Mean nearest-neighbour distance of TiS (NiAs type) as a function of strain along [0001] under uniaxial stress

This memo describes a search for the strain along [0001] under uniaxial stress at which TiS (NiAs type) has a mean nearest-neighbour distance of 2.440 Å, with a tolerance of 0.001 Å. The calculations use PBEsol in VASP 6.6.1. Only the following settings can be evaluated: -1.6, -0.8, 0, +0.8 and +1.6 %.

A first calculation at 0 % yields 2.449 Å.

At this stage the result is too high. It is known that stretching a crystal usually moves its atoms apart. The search therefore moves to -1.6 %, where the value is 2.440 Å. The result agrees with the target of 2.440 Å within the tolerance, so no further runs are needed.